Using VASP with PBEsol, I searched for the biaxial strain in the (0001) plane at which the volume per atom of Al6P5N (P31m) comes to 18.007 Å³, within 0.050 Å³. For this check, the available settings are -1.2, 0, +1.2 and +2.4 %, so the answer has to come from one of those.

Starting point 0 %, result 18.309 Å³. Stretching a crystal usually gives it more volume. Given that the value is too high, −1.2 % is the sensible next setting, and it gives 17.987 Å³. This one is inside the tolerance, and the search ends with two runs. Interpolated, the setting for exactly 18.007 Å³ is about −1.13 %.